**The biaxial strain in the (001) plane required for a target density in Al2CuPt (P2/m)**

The aim was to find the biaxial strain in the (001) plane for which the density of Al2CuPt (P2/m) equals 9.85 g/cm³ within 0.03 g/cm³. All runs used LDA in SIESTA. Calculations are available only at the following settings: -3, -1.5, 0, +1.5 and +3 %.

An initial calculation at 0 % yields 9.54 g/cm³. Because stretching a crystal usually lowers its density, a value that is too low indicates on which side the target lies. The next run was therefore made at −1.5 % and yielded 9.69 g/cm³. Drawing a straight line through the two most recent runs gives an estimate of about −3.1 %. The nearest setting available is −3 %, which yields 9.85 g/cm³. This lies within the tolerance of the target value, and the search therefore stops here.